Among 8 crystals of four elements, the search looks for a formation energy of -2.60 eV/atom, within 0.07 eV/atom. Each candidate is calculated in turn with PBE in Quantum ESPRESSO.

The mean nearest-neighbour distance of each candidate, known from earlier calculations:

\begin{tabular}{lr}
\hline
candidate & mean nearest-neighbour distance (Å) \\
\hline
Li2HfWS6 (R3) & 2.385 \\
Zr2CuSbO6 (P4/mmm) & 2.212 \\
MnFeNi3Pt3 (P4mm) & 2.581 \\
HfTi2TaN4 (P3m1) & 2.174 \\
ZnHgTeS (R3m) & 2.569 \\
MgCd2Co3O6 (Cm) & 2.002 \\
ScAl2BiO6 (P-3m1) & 1.955 \\
YGaInN3 (Cc) & 2.059 \\
\hline
\end{tabular}

The choice is guided by earlier results for crystals of four elements: where the mean nearest-neighbour distance is larger, the formation energy is mostly higher as well.

1. The search starts with HfTi2TaN4, which gives -1.50 eV/atom.
2. The result exceeds the target, so the search moves to a smaller mean nearest-neighbour distance: ScAl2BiO6 (1.955 Å) yields -2.55 eV/atom.

This is the crystal the search was for, and no further candidate is checked.